Adjustment of the biaxial strain in the (001) plane for a chosen volume per atom of Ge2OF2 (C2/m)

The question here is at which biaxial strain in the (001) plane the volume per atom of Ge2OF2 (C2/m) reaches 15.86 Å³, within 0.02 Å³. I answered it with rev-vdW-DF2 calculations in VASP 6.6.1. I could run the calculations only at the following settings: -1.5, -1, -0.5 and 0 %.

At 0 %, the first calculation yielded 16.23 Å³. The last result was too high, and because stretching a crystal usually gives it more volume, the following run used -1 %. It returned 15.99 Å³. A linear estimate from the last two results puts the target near -1.54 %. I used the closest available setting, -1.5 %, which gave 15.87 Å³. With this value inside the tolerance, I ended the search, having made three runs.